**Finding the biaxial strain in the (0001) plane that gives Zn2SiSnO6 (R3) the wanted band gap**

We want to find the biaxial strain in the (0001) plane at which Zn2SiSnO6 (R3) has a band gap of 4.6 eV, within 0.1 eV. The runs are done with PBE0@PBE in GPAW. The crystal structures had been relaxed with r2SCAN before these calculations. Keep in mind that calculations are available only at -2.4, -1.2, 0, +1.2 and +2.4 %, so the answer has to be one of these settings.

The calculation at 0 % comes out at 5.0 eV. Too high. To learn which direction helps, we make a second run at +2.4 % and obtain 4.6 eV. This meets the target of 4.6 eV within the tolerance, so no further runs are needed.